Which biaxial strain in the (0001) plane gives CaMg2Sb2 (P-3m1) the desired volume per atom

Target: a volume per atom of 26.100 Å³ for CaMg2Sb2 (P-3m1), within 0.050 Å³. Setting: biaxial strain in the (0001) plane. Method: PET-OMAD-S+D3(BJ) in UPET. Calculations are available only at -1.5, -0.75, 0, +0.75 and +1.5 %.

At 0 %, the result is 26.325 Å³. Because stretching a crystal usually gives it more volume, a result that is too high points to -0.75 %. That setting gives 26.070 Å³.

It matches the target of 26.100 Å³ within the tolerance. No further runs are needed. An interpolation between the runs places exactly 26.100 Å³ at about -0.662 %.